There are 11 crystals of four elements to choose from. We want one with a transverse speed of sound of 3.152 km/s, give or take 0.080 km/s. We calculate one candidate at a time with r2SCAN in the unnamed code.

Below is the known mean atomic mass for each candidate.

| candidate | structure | mean atomic mass (u) |
|---|---|---|
| Zr5HfAl2N2 | Amm2 | 71.66 |
| BeCd5Se3S3 | P3m1 | 75.35 |
| YScInN3 | P3m1 | 48.45 |
| Ti2NbCN2 | I4/mmm | 38.11 |
| HfNiRuSi2 | I-4m2 | 78.88 |
| Hf2VCN2 | P3m1 | 74.66 |
| AlGaPN | P222_1 | 35.42 |
| TiTaSi2Ge2 | F222 | 71.71 |
| Sc2AlInN4 | Pmmm | 35.97 |
| Sr3Zr2RuO9 | P-3m1 | 46.02 |
| PtIrWMo | Pmm2 | 166.77 |

I used a trend from earlier results for crystals of four elements. In these, a higher mean atomic mass mostly comes with a lower transverse speed of sound.

The search begins with YScInN3. Its transverse speed of sound is 4.188 km/s. The value is too high, so the next crystal needs a higher mean atomic mass. We try HfNiRuSi2 (78.88 u) and get 3.301 km/s. Since the result is too high, we look for a higher mean atomic mass. PtIrWMo has 166.77 u. Its result is 3.166 km/s. It meets the target within the tolerance. The search needed three runs to find this crystal.